We have 14 crystals that contain titanium to choose from. We want one with a Young's modulus of 259.8 GPa, give or take 9.0 GPa. Each candidate is calculated in turn with PBE in SIESTA.

Here is the formation energy of each candidate, as found in earlier calculations.

```
candidate     structure  formation energy (eV/atom)
TiAlRu2         Heusler                       -0.77
TiC           rock salt                       -0.93
Ti3Ag        Cu3Au type                        0.09
Ti4TeSe3          P-6m2                       -0.97
Ti2ZnSn            Pmmm                       -0.24
TiMoN            P2_1/c                       -0.96
TiZn3        Cu3Au type                       -0.22
TiH2             I4/mmm                       -0.57
TiPtGe     half-Heusler                       -0.83
Ti2SnPbO6           R-3                       -2.21
Ti2PI             P-6m2                       -0.69
TiRu          CsCl type                       -0.76
Ti2Al3             R-3m                       -0.11
SrTi2SnO6         Fm-3m                       -2.80
```

We can lean on earlier results for crystals that contain titanium. In those, crystals with a higher formation energy mostly had a lower Young's modulus. The choice follows this trend.

1. We begin with Ti2PI and get 127.4 GPa.
2. The result is too low. We move to a lower formation energy and take Ti2SnPbO6 (-2.21 eV/atom). It gives 92.0 GPa.
3. Ti2SnPbO6 moved us away from the target. The formation energy alone does not decide the result. The search continues. We are below the target. So we look for a lower formation energy. SrTi2SnO6, at -2.80 eV/atom, gives 254.9 GPa.

So the search ends here, after three runs. This is the crystal we wanted.